This section searches 16 crystals of four elements for a mean nearest-neighbour distance of 1.82 Å, with a tolerance of 0.05 Å. The mean nearest-neighbour distance is calculated for each candidate in turn, with rev-vdW-DF2 in VASP.

For each candidate, the mean atomic mass is already known:

```
candidate	structure	mean atomic mass (u)
LiAuMoCl6	R3	57
HgWSeO6	P-42_1m	62
GeBiSb3Te7	P3m1	128
Cd2Sn2Te3Se	Pmm2	116
NbW2MoS8	Pmm2	68
NbVSe2S2	P3m1	61
WMoTe3Se	C2/m	124
Ge2Bi3SbTe8	Cm	137
NiPtTeS	R3m	103
ZrPt2SnS8	P2	71
Mo3SnTe5Se3	P3m1	107
Ga2InB3As6	P3m1	61
V3WTe6Se2	P3m1	105
MgSnTeS	R3m	76
CrSiSnO6	R3	33
Sb2TeSeS	C2/m	96
```

Earlier results for crystals of four elements show that those with a higher mean atomic mass mostly have a larger mean nearest-neighbour distance. This guides the choice of the next candidate.

The search starts with Cd2Sn2Te3Se, whose mean nearest-neighbour distance comes out as 3.00 Å. Too high, so CrSiSnO6 is tried next, with a lower mean atomic mass of 33 u. Its result is 1.84 Å. This is the crystal the search was looking for, found after two runs.